Using PBEsol in VASP 6.6.1, runs at several settings of biaxial strain in the (001) plane are made until the maximum zone-centre phonon frequency without LO shift of LiInO2 (I4_1/amd) lies within 2 cm⁻¹ of 507 cm⁻¹. Runs can be done only at -2.4, -1.2, 0, +1.2 and +2.4 %.

A first calculation at 0 % yields 544 cm⁻¹. Since the value is too high and a single run gives no direction, a second run follows at -1.2 %, with 578 cm⁻¹. By a linear estimate from the last two runs, the target lies near +1.3 %. The closest setting available, +1.2 %, gives 511 cm⁻¹. Right direction, too short a step: +2.4 % is tried next and gives 502 cm⁻¹. The target of 507 cm⁻¹ lies between the results for +1.2 % and +2.4 %, which are neighbouring settings, but neither result is within the tolerance. The closest is +1.2 %, with 511 cm⁻¹. A straight line between the two results reaches the target at about +1.7 %.